Which of 14 crystals that contain manganese has a density of 8.0 g/cm³, within 0.3 g/cm³? The density is calculated for one candidate at a time, with PBE in VASP 6.6.1.

The following table gives the known mean atomic mass of every candidate.

```
candidate,structure,mean atomic mass (u)
Na2Mn2SbAs,P4mm,58.8
MnGeO4,Cmmm,31.9
MgMn6Ga3As3,P-6m2,60.6
BaMn2P2,I4/mmm,61.8
MnCrSb2,P-3m1,87.6
Mn2FePt,P4/mmm,90.2
Mn3Al,I4/mmm,47.9
Mn3Fe5Pt2,R-3m,83.4
MnCdPb2O4,P4/mmm,80.7
MnGaCu2Se4,I-4,71.0
Mn2Fe2Ni3Pt9,I4/mmm,134.6
MnAlInNi,P4mm,63.9
MnGe3Te4,Cmmm,97.9
Mn2Zn2Te3Se,P3m1,87.8
```

In earlier results for crystals that contain manganese, the mean atomic mass and the density mostly rise together: a higher mean atomic mass goes with a higher density. This is used to select the next candidate.

For Mn3Fe5Pt2, taken first, the result is 11.0 g/cm³. The result exceeds the target. The next candidate therefore has a lower mean atomic mass: Na2Mn2SbAs (58.8 u), which gives 4.8 g/cm³. The last two results indicate, by a linear estimate, a mean atomic mass of roughly 71.5 u. Among those left, MnGaCu2Se4 with 71.0 u is nearest, and its result is 5.2 g/cm³. This is too low, so a crystal with a higher mean atomic mass is chosen next: MnCdPb2O4, with a mean atomic mass of 80.7 u. It gives 8.1 g/cm³. This crystal is therefore the one that was sought, and the search ends here.